This search goes through 12 crystals of three elements to find one with a formation energy of -0.509 eV/atom within 0.100 eV/atom. Candidates are calculated one by one using r2SCAN in VASP. We start from the mean nearest-neighbour distance of each candidate, which earlier calculations provide. The table shows the values.

```
candidate  structure  mean nearest-neighbour distance (Å)
NaTlTe2        I-4m2                                 3.20
HfTi4N5         I4/m                                 2.11
Sc5Al3N8        C2/m                                 2.14
GaInSb2          R3m                                 2.71
VMoGe4          Cmme                                 2.65
Al5Ga3N8          Pm                                 1.90
ZrZnSi         P-62m                                 2.57
Al3SbAs2        Imm2                                 2.49
YTaO4         P2_1/c                                 2.01
LaSbO3           R3m                                 2.04
Ti3NbO8         Pmm2                                 1.87
Ga3Sb2As5       Imm2                                 2.49
```

Earlier results for crystals of three elements show that those with a larger mean nearest-neighbour distance mostly have a higher formation energy. We use this to guide the choice.

The first candidate is NaTlTe2, and its formation energy comes out as -0.375 eV/atom. Too high. We pick GaInSb2, whose mean nearest-neighbour distance is smaller at 2.71 Å, and obtain -0.212 eV/atom. The result for GaInSb2 breaks the rule of thumb, a reminder that the mean nearest-neighbour distance is not the only factor. The search continues. Since the result is too high, the next candidate should have a smaller mean nearest-neighbour distance. We take ZrZnSi (2.57 Å) and get -0.554 eV/atom. Its value is close enough to -0.509 eV/atom, which makes it the crystal we wanted. The search took three runs.